For Mg2AsBr (R-3m), a lattice parameter c of 19.363 Å is targeted, with a tolerance of 0.040 Å. The share of Br replaced by Cl is varied, and each setting is calculated with PBE+D3 in SIESTA 5.4.2. The calculations are available only at the following settings: 0, 25, 50, 75 and 100 %.

At 100 %, the result is 18.721 Å. The first run was made at an extreme setting. Its result was too low. This left only the settings on one side as candidates. The next choice was 75 %, which gave 18.929 Å. A straight line through the last two runs reaches the target at about 23 %. The nearest available setting is 25 %, which gives 19.336 Å. The target was 19.363 Å, and this result lies within the tolerance. The search therefore ends.